Using PBE+D3 in CP2K, we calculate the longitudinal speed of sound of 9 elemental crystals one after the other until one of them comes within 0.09 km/s of 3.17 km/s. For each candidate, the mean nearest-neighbour distance from earlier calculations is listed here.

| candidate | mean nearest-neighbour distance (Å) |
|---|---|
| Sn (I4/mmm) | 3.35 |
| Cu (fcc) | 2.53 |
| Ge (diamond) | 2.49 |
| Te (P3_221) | 2.94 |
| As (Pm-3m) | 2.72 |
| Au (fcc) | 2.90 |
| Al (fcc) | 2.83 |
| Te (P3_121) | 2.95 |
| In (I4/mmm) | 3.33 |

In elemental crystals, as earlier results show, the longitudinal speed of sound mostly decreases as the mean nearest-neighbour distance becomes larger. This served as our guide in the search.

For Cu, the first candidate, the calculated longitudinal speed of sound is 5.21 km/s.

Too high, so we move to a larger mean nearest-neighbour distance. The candidate Te (P3_121) has 2.95 Å and gives 3.04 km/s.

To bring the value up, we take Au, which has a smaller mean nearest-neighbour distance (2.90 Å). This gives 3.11 km/s.

Since this crystal meets the target, we stop here.